A search was made for the biaxial strain in the (0001) plane at which the density of AlInP2 (P3m1) equals 3.733 g/cm³ to within 0.009 g/cm³, using PBEsol as implemented in VASP 6.6.1. Calculations are available only at -1.6, -0.8, 0, +0.8 and +1.6 %, so the search is confined to these settings.

A first run at 0 % produces 3.709 g/cm³. Because stretching a crystal usually lowers its density, a result that is too low points to the side of the range where -1.6 % lies, and the run at that setting gave 3.797 g/cm³. A straight line through the last two results reaches the target at about -0.44 %. The nearest available setting is -0.8 %, which gives 3.753 g/cm³. The search ended without a suitable setting. The target of 3.733 g/cm³ lies between the results for the neighbouring settings -0.8 % and 0 %, but neither comes within the tolerance. The closer of the two is -0.8 %, with 3.753 g/cm³, and a straight line between the two results reaches the target at about -0.44 %.